Our target is a volume per atom of 16.42 Å³ for MgS (rock salt), with a tolerance of 0.05 Å³. The quantity to vary is the biaxial strain in the (001) plane. Calculations are done with LDA in VASP. The calculations are limited to the settings -2, -1, 0, +1 and +2 %.

A first calculation at -1 % yields 16.65 Å³.

Physics helps here: stretching a crystal usually gives it more volume. The current value is too high. So we move to -2 %. Its result is 16.41 Å³.

The tolerance is met. The search took two runs.